This search looks among 14 crystals that contain indium for a volume per atom of 22.7 Å³ within 0.5 Å³. Candidates are taken one by one, and each is calculated with LDA in SIESTA. The mean atomic mass of each candidate is already known and is listed below.

```
candidate,structure,mean atomic mass (u)
AlIn2N3,Imm2,50
Mg2In2HgPb,Pm,114
In2CuBi2,I4mm,142
Al2GaInO6,Cm,33
Sr2VInO6,Fm-3m,44
YSc3In2P5N,C2/m,52
InSb,rock salt,118
In7Au4Sb,Amm2,143
AlIn3N4,Pmc2_1,53
V3InCu3Pd,P4mm,71
LiInCo4Se8,F-43m,71
YGa2InO6,R3,44
Sc3InN4,P4/mmm,38
Li3InO2,Cmce,28
```

For crystals that contain indium, earlier results suggest that the volume per atom is mostly larger where the mean atomic mass is higher. We use this as a guide.

1. The search begins with AlIn2N3, for which the volume per atom is 13.4 Å³.
2. Since the result is below the target, the next candidate should have a higher mean atomic mass. We choose Mg2In2HgPb (114 u), which gives 23.0 Å³.

With this result inside the tolerance, the search stops here, after two runs.